Tuning the maximum zone-centre phonon frequency without LO shift of HfNiSi (half-Heusler) by pressure

Looking for the pressure that gives HfNiSi (half-Heusler) a maximum zone-centre phonon frequency without LO shift of 329.8 cm⁻¹ (within 1.0 cm⁻¹). Using PET-OMat-S in UPET. We can compute at 0, 2, 4 and 8 GPa and at no other settings.

First run at 0 GPa: 306.1 cm⁻¹. Too low at the first run, which sat at the edge of the settings. So we can only go one way. The next run uses 2 GPa. Result: 311.5 cm⁻¹. A line through the last two points hits the target near 8.8 GPa. Closest option is 8 GPa. Got 330.1 cm⁻¹. This meets the target of 329.8 cm⁻¹. Done after three runs.